For Ni7PdSi8 (Pm), we want the biaxial strain in the (010) plane at which its strain normal to the plane equals 1.8 % within 0.2 %. Runs with MACE-MPA-0 in MACE settle this. The settings available for the runs were -1, -0.5, +0.5 and +1 %, and no others.

The search begins at −0.5 %, with a result of 0.9 %.

The value so far is too low. Since a crystal that is stretched in a plane usually gets thinner across it, the next setting should lie on the side that corrects this, so we try −1 %, which gives 1.7 %.

With this result inside the tolerance, we can stop the search.